### Search over biaxial strain in the (0001) plane for a target band gap of WTeO6 (R-3)

Target: band gap of WTeO6 (R-3) equal to 2.86 eV (tolerance 0.01 eV). Varied: biaxial strain in the (0001) plane. Method: HSE06@PBE, GPAW. Crystal structures were relaxed with PBE before these calculations. Calculations are available only at 0, +1, +2 and +3 %.

A first calculation at 0 % gives 3.07 eV. +2 % is run second. The first run used an extreme setting and gave too high a value, which leaves only settings on one side. The value for +2 % is 2.94 eV. A linear estimate based on the last two runs gives +3.2 %. The closest available setting is +3 %. It yields 2.86 eV. The result matches 2.86 eV within the tolerance. The search ends after three runs.